Let's search 12 crystals of space group P-4m2 for one whose Debye temperature comes to 473 K, within 10 K, calculating one candidate at a time with PET-MAD-S 1.6 in UPET.

Here is the volume per atom for every candidate, taken from earlier calculations:

| candidate | volume per atom (Å³) |
|---|---|
| Hg2SeS | 27.929 |
| GaAlAs2 | 22.884 |
| In2SbP | 30.059 |
| Ga2AsN | 16.505 |
| TaW7 | 16.416 |
| HgCdSe2 | 29.322 |
| MoSiC2 | 11.675 |
| Ca2CdSe2F2 | 20.049 |
| Ga2SbP | 24.323 |
| Al2SbP | 24.721 |
| GaInN2 | 13.362 |
| Al3Ga3Cu2 | 14.764 |

Because earlier results for crystals of space group P-4m2 show a larger volume per atom mostly paired with a lower Debye temperature, the volume per atom guides which candidate to try.

We start with Hg2SeS, whose Debye temperature comes out as 146 K.

Below the target. Next is MoSiC2, whose volume per atom is smaller at 11.675 Å³, giving 483 K.

Here we have it: this crystal is the one we wanted.